We want to find, among 12 films with (010) faces, a crystal with a minimum direct gap of 2.639 eV, allowing 0.070 eV either way. The minimum direct gap is calculated for one candidate after another with PBE in GPAW 26.7.0. Here is the mean nearest-neighbour distance for each candidate, as found in earlier calculations.

```
candidate         crystal structure                     film  mean nearest-neighbour distance (Å)
LiBC5(010)                     Amm2                    7.6 Å                               1.4989
TiO2(010)                      Pnma                    7.5 Å                               1.8259
Cs2Rb2Se3S3(010)                 Cm                   15.9 Å                               2.7225
YAl3N4(010)                      Cm                    4.9 Å                               1.8881
Al6SbAs4P(010)                   Cm                   12.3 Å                               2.4523
AgBiS(010)                     Pnma                    4.4 Å                               2.4582
Ta2O5(010)                     Cmmm                   13.1 Å                               1.9445
Ge2SnTe2Se(010)                  Cm                    4.2 Å                               2.7378
Zn4TeSeS2(010)                   Cm                    8.1 Å                               2.3649
MgTi2O5(010)                   Cmcm                    9.8 Å                               1.8749
InI(010)                          –  12 Å, In at the surface                               3.3207
Ga2InAs3(010)                  Imm2                    6.2 Å                               2.5215
```

A useful pattern from earlier results: among films with (010) faces, a larger mean nearest-neighbour distance mostly comes with a smaller minimum direct gap. We will use this as a guide.

1. First up is Ge2SnTe2Se(010), for which we obtain 0.857 eV.
2. The result is below the target. Following the rule of thumb, we move to a smaller mean nearest-neighbour distance and choose TiO2(010) (1.8259 Å), which gives 3.295 eV.
3. A linear estimate from the last two results suggests a mean nearest-neighbour distance of about 2.0713 Å. Among the crystals still left, Ta2O5(010) is nearest, at 1.9445 Å. Its result is 1.958 eV.
4. If the mean nearest-neighbour distance and the result were linked by a straight line, the target would sit at about 1.8841 Å. We choose YAl3N4(010), whose mean nearest-neighbour distance of 1.8881 Å is closest, and get 1.551 eV.
5. For YAl3N4(010) the value went the wrong way, which the rule of thumb did not predict. This shows the mean nearest-neighbour distance is only part of the story, and the search continues. We are below the target, so we go to MgTi2O5(010), whose mean nearest-neighbour distance of 1.8749 Å is smaller. This gives 2.642 eV.

This lies within the tolerance, so the search ends with this crystal.